Looking for the biaxial strain in the (0001) plane that gives HfSn3Se6S2 (P3m1) the wanted minimum direct gap

This search looks for the biaxial strain in the (0001) plane that brings the minimum direct gap of HfSn3Se6S2 (P3m1) to 0.945 eV (tolerance 0.004 eV). Calculations use PBE+D3(BJ) in VASP. The available settings are limited to -0.8, 0, +0.8 and +1.6 %, and the answer must be sought among these.

The first run, at 0 %, gives 0.893 eV.

Below target. A second run at -0.8 % should show the direction. It gives 0.861 eV.

From a straight line through the two latest results, the target should be near +1.30 %. At +1.6 %, the closest option, the result is 0.944 eV.

That is within the tolerance, so the search stops here after three runs.

Below is the full list of runs described above, kept in run order.

| strain (%) | minimum direct gap (eV) |
|---|---|
| 0 | 0.893 |
| -0.8 | 0.861 |
| 1.6 | 0.944 |